The question is which of 10 crystals of space group P3m1 has a volume per atom within 0.6 Å³ of 21.1 Å³. Calculations with rev-vdW-DF2 in VASP 6.6.1 are made for one candidate after another. The mean atomic mass of each candidate is already known and listed below.

<table>
<tr><th>candidate</th><th>mean atomic mass (u)</th></tr>
<tr><td>HgPbTe2</td><td>165.75</td></tr>
<tr><td>GeBi2Sb2Te7</td><td>135.61</td></tr>
<tr><td>NbReMo2S8</td><td>60.62</td></tr>
<tr><td>SnSO</td><td>55.59</td></tr>
<tr><td>NbWSeS3</td><td>75.32</td></tr>
<tr><td>Si7SnC4</td><td>30.28</td></tr>
<tr><td>Re2Te3Se</td><td>139.03</td></tr>
<tr><td>Ta2W2TeSe7</td><td>117.50</td></tr>
<tr><td>TaMoSnSe6</td><td>96.60</td></tr>
<tr><td>Ti3Se5S</td><td>63.39</td></tr>
</table>

Earlier results for crystals of space group P3m1 point to a relation between mean atomic mass and volume per atom. A higher mean atomic mass mostly comes with a larger volume per atom. The search is guided by this relation.

Beginning with Ta2W2TeSe7, the calculated volume per atom is 21.9 Å³. The result is above the target. The next candidate, TaMoSnSe6, has a lower mean atomic mass of 96.60 u and gives 22.7 Å³. With TaMoSnSe6, the search moved away from the target despite the rule of thumb. The mean atomic mass is only part of the picture. Since the result lies above the target, a crystal with a lower mean atomic mass is taken next: Ti3Se5S, at 63.39 u, which gives 21.0 Å³. The target was 21.1 Å³, and this result lies within the tolerance. This crystal is therefore the one that was sought.